## The density of HfTi2MoN4 (P3m1) as a function of the pressure

For HfTi2MoN4 (P3m1), the aim is a density of 8.665 g/cm³, within 0.009 g/cm³, and the quantity to be varied is the pressure. The calculations were carried out at the PBE level in GPAW. Calculations are, however, available only at 0, 1.5, 3, 4.5 and 6 GPa, so the answer must be drawn from these settings alone.

The first run, at 0 GPa, gives 8.614 g/cm³. 3 GPa is the setting taken next. The reasoning is straightforward: the value is at present too low, and pressure raises the density. At 3 GPa the calculation gives 8.705 g/cm³.

Drawing a straight line through the two most recent results, one expects the target at roughly 1.7 GPa. At 1.5 GPa, the nearest available setting, the value is 8.660 g/cm³. As this is within the tolerance of the target, the search is complete, having required three runs in all.

A complete record of the runs, in the order made, is given in the table below.

```
pressure (GPa)  density (g/cm³)
0                         8.614
3                         8.705
1.5                       8.660
```